Using PBEsol in Quantum ESPRESSO, we calculate the formation energy of 12 crystals that contain magnesium one by one until one reaches -0.8668 eV/atom within 0.0700 eV/atom.

Earlier calculations give the following volume per atom for the candidates:

```
candidate	volume per atom (Å³)
Mg3Zn2CdO6 (Cm)	12.501
Mg2SiO4 (Pnma)	10.408
MgCdSe2 (I-42d)	27.142
Mg2Zn3O5 (R3m)	11.833
MgZn6O7 (R3m)	11.790
Mg2SiSnSb4 (I-4)	32.086
Ca2MgAsN (P4/mmm)	18.822
Mg6As2PBr3 (R32)	25.211
MgGaAgPt (F-43m)	15.873
MgZn2CdS4 (P3m1)	21.343
MgCd2Te3 (P3m1)	34.019
MgScPtSi (P6_3mc)	17.283
```

For crystals that contain magnesium, earlier results link a larger volume per atom mostly to a higher formation energy. The next candidate is chosen accordingly.

Run 1, Mg6As2PBr3: -0.7800 eV/atom. The result is above the target, so the next candidate has a smaller volume per atom. MgZn2CdS4, at 21.343 Å³, gives -0.8986 eV/atom. This crystal is therefore the one looked for. Search complete after two runs.